The search covers 10 crystals of space group I4_1/amd. The goal is an elastic constant C11 of 233.7 GPa within 9.0 GPa, calculated for each candidate in turn with PBEsol in GPAW 26.7.0.

Earlier calculations give the formation energy for every candidate. We collect these values in the following table.

```
candidate,formation energy (eV/atom)
SnO2,-1.6919
ZrO2,-3.5041
InPO4,-2.0083
TiO2,-3.1088
Si2Ge,0.0217
BSbO4,-1.7424
NaReO4,-1.8196
HfGeO4,-2.6242
ZrSiS4,-1.0811
HfO2,-3.5160
```

For crystals of space group I4_1/amd, previous calculations show that formation energy and elastic constant C11 mostly move in opposite directions. A higher formation energy thus points to a lower elastic constant C11, and we choose accordingly. For NaReO4, the first candidate, you obtain 40.7 GPa. To raise the value, you take HfO2, with a lower formation energy (−3.5160 eV/atom), and obtain 376.0 GPa. A straight line through the two latest results reaches the target at a formation energy of about −2.7961 eV/atom. The best match left is HfGeO4 (−2.6242 eV/atom), and it yields 381.3 GPa. Contrary to the rule, HfGeO4 moves away from the target. So the formation energy is only part of the picture, and the search goes on. To bring the value down, you take InPO4, with a higher formation energy (−2.0083 eV/atom), and obtain 235.4 GPa. That matches the target of 233.7 GPa, and the search ends after four runs.